Picking one of the crystals of space group P6/mmm by its entropy at 298 K

The aim is to find, among 10 crystals of space group P6/mmm, one with an entropy at 298 K of 14.9 J/(K·mol of atoms), to within 1.0 J/(K·mol of atoms). Candidates are calculated one after another with PET-OMAD-S, using UPET. Here are the volumes per atom of all candidates, taken from earlier calculations.

```
candidate  volume per atom (Å³)
TaB2                       9.03
NbB2                       9.11
SrPd5                     18.08
CaPd5                     17.50
SrZn5                     17.77
CaCu5                     14.48
CaPt5                     17.79
LaRu3B2                   13.34
Mg3TiB8                    9.16
BaPd5                     18.78
```

For crystals of space group P6/mmm, earlier results suggest that volume per atom and entropy at 298 K rise together: a larger volume per atom usually means a higher entropy at 298 K. This is how the candidates are chosen.

1. First calculated: CaPd5, giving 36.9 J/(K·mol of atoms).
2. Too high, so a smaller volume per atom is wanted next. Mg3TiB8, with 9.16 Å³, gives 11.1 J/(K·mol of atoms).
3. That is below the target, so the next candidate has a larger volume per atom: LaRu3B2, at 13.34 Å³. It gives 28.2 J/(K·mol of atoms).

The runs are finished, with no crystal reaching the target. The search rule and the results collected so far suggest a volume per atom between 9.16 Å³ and 13.34 Å³. Among the candidates not yet tried, none falls between these two values. The best result came from Mg3TiB8, at 11.1 J/(K·mol of atoms).